Finding the pressure that gives CsNaS (P4/nmm) the wanted lattice parameter a

I want to find the pressure at which CsNaS (P4/nmm) has a lattice parameter a of 4.6927 Å, to within 0.0050 Å. The runs use PBEsol in SIESTA 5.4.2. For reference, the settings that can be run are 0, 0.5, 1 and 1.5 GPa. Values in between cannot be computed directly.

At 0 GPa the result is 4.7534 Å. So far the result is too high. It is known that pressure usually shortens the lattice parameters. That points to 1 GPa as the next setting, and it gives 4.6911 Å. That is close enough to the target of 4.6927 Å, and the search stops after two runs.